Using UPET and PET-OMat-S, we look for the biaxial strain in the (001) plane at which the calculated density of TiAlCoCu (P4mm) equals 6.174 g/cm³, allowing a deviation of 0.005 g/cm³. For this task, the runs have been set up at -0.8, 0, +0.8 and +1.6 % and at no other settings.

A first run at 0 % gives a value of 6.236 g/cm³. Our current result is too high, and we know that stretching a crystal usually lowers its density. This tells us which side of the range to search, and the next run, with +1.6 %, gives 6.173 g/cm³. That is close enough to the target of 6.174 g/cm³, and the search stops after two runs.